Goal: find one of 10 crystals that contain lanthanum with a formation energy of -0.93 eV/atom, within 0.10 eV/atom. Candidates are calculated one by one with WC in SIESTA.

The table lists the mean nearest-neighbour distance of each candidate from earlier calculations.

```
candidate	structure	mean nearest-neighbour distance (Å)
LaTe	rock salt	3.210
LaYO3	P3m1	2.313
LaYAl2O6	R32	1.987
La5AlO9	R3	2.177
La2TiRuO6	P4/mmm	2.095
La3TiO6	P-62m	2.129
La2AuO4	I4/mmm	2.266
KLaO2	R-3m	2.549
La2Sb	I4/mmm	3.293
Sr6Ca3La5	Pm	3.709
```

For crystals that contain lanthanum, earlier results link the two properties. Those with a larger mean nearest-neighbour distance mostly have a higher formation energy. The next candidate is chosen on this basis. Candidate 1 is LaYAl2O6, with a result of -3.59 eV/atom. The result is below the target. Next is LaTe, whose mean nearest-neighbour distance is larger, at 3.210 Å. It gives -1.60 eV/atom. A linear estimate from the last two results gives a mean nearest-neighbour distance of about 3.622 Å. The closest remaining candidate is Sr6Ca3La5, at 3.709 Å. The result is 0.09 eV/atom. By a straight line through the last two points, the target lies at a mean nearest-neighbour distance near 3.408 Å. We pick La2Sb, with 3.293 Å. It gives -0.91 eV/atom. This crystal meets the target of -0.93 eV/atom. The search ends here.